To find the share of Na replaced by Li at which NaBr (rock salt) has a bulk modulus of 22.3 GPa, within 0.5 GPa, a series of PET-OMAD-S calculations was run in UPET. Only the settings 0, 25, 75 and 100 % were available for the runs.

Starting from 0 %, the first result is 20.7 GPa. The opening run sat at one end of the available settings, and the value it produced was too low. The remaining candidates all lie on one side, so 25 % comes next. Its result is 22.0 GPa. This meets the target of 22.3 GPa within the tolerance, so the search stops after two runs.